The question is which strain along [0001] under uniaxial stress brings the volume per atom of Zr3HfN4 (R-3m) to 11.691 Å³, within 0.005 Å³. It is answered by PBEsol calculations carried out with VASP. Runs are available at -2.25, -1.5, -0.75 and 0 % and at no intermediate or further settings.

The first calculation is done at −0.75 % and gives 11.652 Å³. The result so far is too low. Since stretching a crystal usually gives it more volume, the next run used 0 %, which gave 11.688 Å³. This is sufficiently close to the target of 11.691 Å³, so the search ends after two runs.